The aim is to identify the biaxial strain in the (001) plane for which the volume per atom of Li2O (antifluorite) equals 7.57 Å³ to within 0.02 Å³. This is addressed by calculations with UPET at the PET-OMAD-S level. Runs are possible at -3, -2, -1 and 0 % only, and no other settings were considered.

A first run at 0 % gives 8.00 Å³. Because stretching a crystal usually gives it more volume, and the current value is too high, the search was moved to -2 %. There, 7.72 Å³ was obtained.

The straight line through the two latest values crosses the target at roughly -3.1 %. Accordingly, -3 % is chosen as the nearest available setting, and 7.58 Å³ is obtained. Since the deviation from 7.57 Å³ is within the tolerance, this setting was accepted and the search was terminated after three runs.